## Which of the crystals of space group P-3m1 has the wanted shear modulus

Question: which of 11 crystals of space group P-3m1 has a shear modulus of 12 GPa, within 3 GPa? We calculate the shear modulus with PET-OMAD-S in UPET, one candidate at a time.

Earlier calculations give the volume per atom for each candidate, as follows.

| candidate | volume per atom (Å³) |
|---|---|
| SiSn | 26.462 |
| Hf4Mo2CN5 | 10.913 |
| BaSr2Hg3 | 31.503 |
| CaMg2N2 | 13.041 |
| Sr2CaBi2 | 37.448 |
| BaMg2As2 | 26.501 |
| CaAl2Ga2 | 21.769 |
| In2PdSi2 | 20.088 |
| Pd3Si2 | 14.764 |
| Ca3CdHg2 | 26.004 |
| Bi2SO2 | 18.139 |

For crystals of space group P-3m1, earlier results point one way: a larger volume per atom mostly comes with a lower shear modulus. The choice of candidate follows this.

We start with CaMg2N2, which gives 78 GPa.

Since that is too high, we pick a crystal with a larger volume per atom, namely BaMg2As2 at 26.501 Å³. It gives 32 GPa.

On a straight line through the last two points, the target needs a volume per atom of roughly 32.353 Å³. Nearest among those left: BaSr2Hg3, at 31.503 Å³. It gives 16 GPa.

The result is above the target, so we move to a larger volume per atom. Sr2CaBi2 has 37.448 Å³ and gives 13 GPa.

So this is the crystal we were looking for.